**Pressure as a control parameter for the band gap of H2C5S2N2 (P2_1/c)**

For H2C5S2N2 (P2_1/c), the pressure is sought at which the band gap comes to 1.629 eV, with a tolerance of 0.020 eV. Each run is an LDA calculation in CP2K 2026.2. Structural relaxation preceded these calculations and was performed with HSE06+D3. Calculations are available only at 0, 2, 4 and 6 GPa.

The search starts at 0 GPa, where the result is 1.793 eV.

A value that is too high at the extreme setting of the range leaves only one direction open. The search continued with 2 GPa and obtained 1.624 eV.

The result is close enough to 1.629 eV to lie within the tolerance, so the search stops here.

The runs, interpolated, suggest that exactly 1.629 eV corresponds to about 1.94 GPa.